### Which of the crystals that contain germanium comes closest to the wanted effective hole mass

The goal is a crystal with an effective hole mass of 2.211 mₑ, within 0.080 mₑ, from among 11 crystals that contain germanium. Each candidate is computed separately using rev-vdW-DF2 in CP2K 2026.2.

Values of the minimum direct gap from earlier calculations are given below for all candidates.

```
candidate          minimum direct gap (eV)
GeBi3SbS7 (P3m1)                     0.485
ScGe2SbSe5 (P3m1)                    0.684
GeF2 (P2_12_12_1)                    4.431
Ti3GeO8 (Cmmm)                       1.407
GeBi3SbTe7 (P3m1)                    0.363
GeSnSe2 (Pmc2_1)                     0.888
Ge8Se7S (Pm)                         0.771
BaGeF4 (P4/nmm)                      4.009
HfSiGe4N8 (C2/m)                     0.855
Ge8TeSe5S2 (Pm)                      0.679
Hf2GeN4 (R3m)                        0.623
```

Previous results for crystals that contain germanium relate the two properties. Those with a larger minimum direct gap mostly have a larger effective hole mass, and this directs the choice.

Starting with Ge8Se7S, the result is 0.389 mₑ. This is too low, so a crystal with a larger minimum direct gap is next: GeF2, with 4.431 eV. It gives 2.486 mₑ. The last two results, taken on a straight line, point to a minimum direct gap near 3.951 eV. The next candidate is therefore BaGeF4, at 4.009 eV, which gives 2.231 mₑ. This is the crystal sought. The search ends after three runs.